# Screening of crystals that contain sulfur for a chosen minimum direct gap

Target: a minimum direct gap of 0.596 eV, within 0.100 eV. Candidates: 8 crystals that contain sulfur. Each is calculated in turn with PBEsol in VASP.

For each candidate, the mean atomic mass is already known. It is given below.

| candidate | structure | mean atomic mass (u) |
|---|---|---|
| NbAgS3 | R3c | 59.4 |
| MgS2 | Pa-3 | 29.5 |
| Zn3CdTeS3 | P3m1 | 66.5 |
| La2SO6 | C2/c | 45.1 |
| AlCuTeS | I2_12_12_1 | 62.5 |
| AlInS3 | R3c | 47.6 |
| RbSO2F | P2_1/m | 33.7 |
| Mg2Cd2SeS3 | P3m1 | 56.1 |

For crystals that contain sulfur, earlier results link the mean atomic mass to the minimum direct gap. A higher mean atomic mass mostly means a smaller minimum direct gap. Candidates are chosen accordingly.

The first candidate is La2SO6. Its minimum direct gap comes out as 5.016 eV. Since the value is too high, Zn3CdTeS3 follows. Its mean atomic mass of 66.5 u is higher. The calculation gives 0.149 eV. A straight line through the last two results puts the target at a mean atomic mass of about 64.5 u. Among those left, AlCuTeS comes nearest, at 62.5 u. It gives 0.715 eV. After three runs, the search is closed without a result. By the guiding rule and the values obtained, the wanted crystal should have a mean atomic mass between 62.5 u and 66.5 u. No remaining candidate has a mean atomic mass in that range. The nearest value came from AlCuTeS, at 0.715 eV.